Finding a wanted electron affinity within films with (11-20) faces

The aim was to find which of 10 films with (11-20) faces had an electron affinity of 4.8 eV, within 0.1 eV. The electron affinity was calculated for one candidate at a time with LDA in GPAW 26.7.0. All structures were taken from prior relaxations with PBE. The table below records the band gap of each candidate, taken from earlier calculations.

<table>
<tr><th>candidate</th><th>crystal structure</th><th>film</th><th>band gap (eV)</th></tr>
<tr><td>Be3Se2S(11-20)</td><td>–</td><td>11 Å, S at the surface</td><td>4.3</td></tr>
<tr><td>CuCl(11-20)</td><td>wurtzite</td><td>3.8 Å</td><td>1.6</td></tr>
<tr><td>In3SbP2(11-20)</td><td>P3m1</td><td>8.7 Å</td><td>0.8</td></tr>
<tr><td>Ga2PN(11-20)</td><td>P3m1</td><td>7.1 Å</td><td>1.0</td></tr>
<tr><td>Al2CS(11-20)</td><td>R3m</td><td>13.8 Å</td><td>0.8</td></tr>
<tr><td>AlGaAsN(11-20)</td><td>P3m1</td><td>5.3 Å</td><td>0.7</td></tr>
<tr><td>KNaCl2(11-20)</td><td>R-3m</td><td>6.4 Å</td><td>3.9</td></tr>
<tr><td>GaInAsN(11-20)</td><td>P3m1</td><td>5.6 Å</td><td>0.2</td></tr>
<tr><td>TiHgN2(11-20)</td><td>P3m1</td><td>3.4 Å</td><td>1.6</td></tr>
<tr><td>ZnBeO2(11-20)</td><td>P3m1</td><td>8.9 Å</td><td>2.3</td></tr>
</table>

Earlier results for films with (11-20) faces showed that those with a larger band gap mostly had a smaller electron affinity. This trend guided the choice of candidates.

The first candidate was KNaCl2(11-20), with a calculated electron affinity of 2.1 eV. Since the value fell short of the target, GaInAsN(11-20) was chosen for its smaller band gap of 0.2 eV. Its result was 4.8 eV. With this result inside the tolerance, the crystal was identified and no further candidates were examined. The search used two runs.